**Target longitudinal speed of sound for HfC (rock salt): a scan over pressure**

The target is a longitudinal speed of sound of 6.10 km/s for HfC (rock salt), with a tolerance of 0.01 km/s. The setting varied is the pressure. Each run uses PET-OMAD-S in UPET. Calculations could be carried out at 0, 4, 8 and 12 GPa and at no other settings.

The starting point is 4 GPa. It gives 5.99 km/s. The value falls short of the target. A second run at 0 GPa is needed to find the direction. It yields 5.84 km/s. By a linear estimate, the target lies at roughly 6.9 GPa. The run is made at 8 GPa, the nearest available setting. It returns 6.10 km/s. The result is within the tolerance. No further runs are needed.